## Searching over the shear strain between [110] and [001] for a target mean nearest-neighbour distance in FeCo7 (P4/mmm)

Here the aim is to adjust the shear strain between [110] and [001] until the mean nearest-neighbour distance of FeCo7 (P4/mmm) comes within 0.002 Å of 2.433 Å. Each run is a calculation with SevenNet-l3i5 in SevenNet. The calculations can be carried out only at the following settings: 0, +1.12, +2.25 and +3.38 %.

The first run, at 0 %, gives 2.442 Å. Since the first run sat at the edge of the available settings and its value was too high, the remaining settings all lie on one side. Of these, +2.25 % is tried next and gives 2.421 Å. Assuming a straight line through the two most recent points, we expect the target at about +1.0 %. The run at +1.12 %, the nearest available setting, gives 2.432 Å. This lies within the tolerance, and we stop the search at this point.

The following table summarizes the runs discussed so far, arranged in the sequence in which they were performed.

| strain (%) | mean nearest-neighbour distance (Å) |
|---|---|
| 0 | 2.442 |
| 2.25 | 2.421 |
| 1.12 | 2.432 |